The band gap as a selection criterion for crystals that contain arsenic

Which of 8 crystals that contain arsenic has a band gap of 1.21 eV, within 0.05 eV? The band gap is calculated for one candidate at a time with PBEsol in Quantum ESPRESSO 7.5. The geometries come from a prior relaxation with PBE, a method other than the one used for the properties.

As a guide, the mean atomic mass of each candidate, already known, is listed in the following table.

```
candidate	structure	mean atomic mass (u)
AlIn5Sb4As2	P3m1	103.16
Al4AsP3	R3m	34.47
AlIn2Sb2As	Imm2	95.84
Ga4SbAs5	Cm	77.53
AlBAs2	R3m	46.91
MgSiAs2	Pna2_1	50.56
MgVAsP	P-6m2	45.29
Al3As2P	Imm2	43.63
```

The choice of candidates is guided by a trend seen in earlier results for crystals that contain arsenic: where the mean atomic mass is higher, the band gap is mostly smaller. The first candidate is AlBAs2, with a band gap of 0.44 eV. The result lies below the target, which points to a lower mean atomic mass. The next candidate is Al4AsP3, with 34.47 u, and it gives 1.22 eV. The result matches the target of 1.21 eV within the tolerance, and this crystal is the one sought. The search ends after two runs.